This section finds the strain along [100] under uniaxial stress that gives RbScCuN2 (P-4m2) a mean nearest-neighbour distance of 2.268 Å. The tolerance is 0.001 Å. SevenNet-l3i5 calculations in SevenNet are used. Runs are possible only at 0, +1, +2 and +3 %.

The first run, at 0 %, gives 2.295 Å. The starting setting was at the edge of the range, and its value is too high. So the search can only move one way. Next is +2 %, with a result of 2.277 Å. Drawing a straight line through the last two results gives about +3.0 %. At +3 %, the nearest setting, the result is 2.268 Å. The result meets the target of 2.268 Å within the tolerance. The search ends after three runs.